A mean nearest-neighbour distance of 2.2337 Å, within 0.0040 Å, is targeted for ZrHfC2 (P4/mmm) by varying the strain along [001] under uniaxial stress. All runs were made in VASP 6.6.1 with PBEsol. Calculations can be carried out at -3.6, -2.4, -1.2 and 0 % only.

At 0 %, a value of 2.3191 Å is obtained. The value so far is too high. Since stretching a crystal usually moves its atoms apart, the next run uses -1.2 %, which gives 2.2914 Å.

The linear estimate based on the last two points is about -3.7 %. Since -3.6 % is the nearest setting that can be used, it was run next and yields 2.2357 Å. With this, the tolerance is satisfied and the search was stopped.

All runs described above are listed below in the order in which they were carried out.

```
strain (%),mean nearest-neighbour distance (Å)
0,2.3191
-1.2,2.2914
-3.6,2.2357
```